## Search over biaxial strain in the (001) plane for a chosen band gap of Zn3SiO5 (P4/nmm)

The target was a band gap of 1.883 eV for Zn3SiO5 (P4/nmm), within 0.006 eV, reached by varying the biaxial strain in the (001) plane. The calculations used LDA in SIESTA. Structure relaxation had been done earlier with PBE. Runs were possible only at -1, -0.5, 0, +0.5 and +1 %.

The search started at 0 %, which gave 1.826 eV. The value was below the target. With a single run the direction was unknown, so a second run followed at -0.5 %, giving 1.855 eV.

A straight line through the two latest runs gave about -0.98 % for the target, so the next run was at -1 %, the closest available. It gave 1.885 eV. As this lay within the tolerance, the search stopped here, having used three runs.